### Finding the biaxial strain in the (0001) plane that gives ZrSnSe3S (P3m1) the wanted in-plane stress

The goal is an in-plane stress of -2.900 GPa for ZrSnSe3S (P3m1), within 0.400 GPa. We change the biaxial strain in the (0001) plane and calculate the in-plane stress with r2SCAN+rVV10, using VASP. You can run the calculation at -2.4, -1.2, +1.2 and +2.4 %, but at no other setting.

Run 1 is at -1.2 %. We get -1.789 GPa.

The value so far is too high. Since more stretching needs more tensile stress, we move to -2.4 %. It gives -3.809 GPa. The target -2.900 GPa lies between the results for -2.4 % and -1.2 %. These two settings are neighbours. Neither result is within the tolerance. The closest is -2.4 %, with -3.809 GPa. A straight line between the two results reaches the target at about -1.9 %.